## Finding a crystal with a given maximum gap near the Fermi level among point defects in crystals that contain gallium

It was to be found which of 15 point defects in crystals that contain gallium reaches a maximum gap near the Fermi level of 2.11 eV, within 0.08 eV. For this, the candidates were calculated one at a time with r2SCAN, using the unnamed plane-wave code. For each candidate the distance to the site's neighbours was known beforehand from earlier calculations, as shown in the following table.

```
candidate     crystal structure                                              defect  mean distance to neighbours (Å)
AlGaIn2O6                 P-6m2                          Sn-doped, cell of 30 atoms                             2.11
AlGaInSb2P               C222_1                          Si-doped, cell of 24 atoms                             2.62
AlGaIn2As2P2               Fmm2                          Fe-doped, cell of 32 atoms                             2.40
ZnGa2O4                  spinel                          Co-doped, cell of 28 atoms                             1.93
AlGa5N6                    P3m1                          Cd-doped, cell of 48 atoms                             2.15
Ti2GaPt2Sb                I-42d                           V-doped, cell of 24 atoms                             2.87
AlGa3P4                   P-43m                          Sn-doped, cell of 32 atoms                             2.52
TaGaO4                     P2/c                          Se-doped, cell of 24 atoms                             2.39
Al3GaSb2AsP                  Pm                          Te-doped, cell of 32 atoms                             2.74
Ga2AsP                       Cm  25% Se, −0.75% biaxial strain in the (11-20) plane                             2.53
AlGaO3                      R3c                          Pb-doped, cell of 40 atoms                             2.24
GaAlP2                      R3m                                              25% Si                             2.31
AlGa2InO6                    R3                          Hg-doped, cell of 40 atoms                             2.23
GaInS2                        –                   Cd-doped, sheet, cell of 36 atoms                             2.63
Al2Ga4AsP5                 Pmm2                                            12.5% Cd                             2.53
```

The candidates were chosen with the help of earlier results for point defects in crystals that contain gallium, in which a larger distance to the site's neighbours mostly goes together with a smaller maximum gap near the Fermi level. The search was started with Sn-doped AlGaIn2O6, which gave 2.25 eV. Too high a result was obtained, and the next candidate, Cd-doped AlGa5N6, was picked for its larger distance to the site's neighbours of 2.15 Å. Its result is 2.16 eV. With this value the target of 2.11 eV is reached within the tolerance, and this crystal was taken as the answer after two runs.